Exercise: at which strain along [100] under uniaxial stress does the band gap of AlH3 (Pnnm) reach 3.034 eV, within 0.007 eV? We answer this with PBEsol calculations in VASP. Consider only -1, 0, +1 and +2 %, since runs at any other setting are not possible here.

A first calculation at +1 % gives 2.987 eV. This is too low. One run does not show which direction raises the value, so a second run is made at -1 %. It gives 3.053 eV.

A straight line through the last two runs reaches the target at about -0.4 %. The nearest available setting is 0 %, which gives 3.016 eV. The target 3.034 eV is bracketed by the adjacent settings -1 % and 0 %, but no setting gives a result within the tolerance. Of the two, 0 % is closer, at 3.016 eV. A linear estimate places the target at about -0.5 %.